Calculations with PBEsol, performed with Quantum ESPRESSO, are used to establish at which biaxial strain in the (100) plane the maximum zone-centre phonon frequency without LO shift of Si3Ge (P-4m2) comes to 478.33 cm⁻¹ within 1.00 cm⁻¹. The settings open to calculation are restricted to 0, +1.2, +2.4 and +3.6 %.

A value of 487.78 cm⁻¹ results from the first run, at 0 %. A value that is too high was obtained in the first run, which used the end point of the range of settings. The remaining settings all lie on one side of it, and +1.2 % is taken next. It gives 480.86 cm⁻¹. A further step in the same direction is needed, and the run at +3.6 % gives 467.51 cm⁻¹. As the target lies between the results for +1.2 % and +3.6 %, the setting +2.4 % is taken in between, where 474.15 cm⁻¹ is obtained. Although the results for the neighbouring settings +1.2 % and +2.4 % lie on either side of the target of 478.33 cm⁻¹, both fall outside the tolerance. The best available result is therefore that for +1.2 %, namely 480.86 cm⁻¹. If the result is assumed to vary linearly between +1.2 % and +2.4 %, the target corresponds to about +1.7 %.